## Screening of crystals of four elements for a target band gap

The 15 candidates are crystals of four elements, and the aim is a band gap of 1.3 eV within 0.1 eV. Calculations use LDA in GPAW, one candidate per run. A separate HSE06 relaxation preceded these calculations. For guidance, the already known mean atomic mass of every candidate is tabulated below.

```
candidate          mean atomic mass (u)
Mg2ScCuS4 (I-42m)                    36
Ba4BiPO (I4mm)                      115
Sc3AlGa4As8 (Pm)                     65
SrGeTeO6 (P312)                      43
Mg5TeSe2S2 (Cm)                      47
Y2CdSiO6 (R-3)                       41
AlGa3In6P10 (C2)                     62
ScIn2Cu3O6 (C2/m)                    47
Zr2TiSnO8 (C222)                     40
AlGa4In3As8 (Pm)                     78
CaNbNO2 (P4mm)                       36
HfZn2SiO6 (R3)                       43
AlGaAg2S4 (I-4)                      55
Zn4SiGeO8 (I-4)                      35
MgScNO (P4/mmm)                      25
```

Previous results for crystals of four elements indicate that a higher mean atomic mass mostly comes with a smaller band gap. Candidates were chosen with this in mind.

For HfZn2SiO6, taken first, the band gap is 3.4 eV. Since the last value exceeds the target, a candidate with a higher mean atomic mass is chosen. AlGa4In3As8 (78 u) gives 0.0 eV. The last two results, joined by a straight line, point to a mean atomic mass of about 65 u. Nearest among those left is Sc3AlGa4As8 (65 u), which gives 0.6 eV. Since the last value falls short of the target, a candidate with a lower mean atomic mass is chosen. AlGaAg2S4 (55 u) gives 1.3 eV. The target of 1.3 eV is met by this crystal. The search is complete after four runs.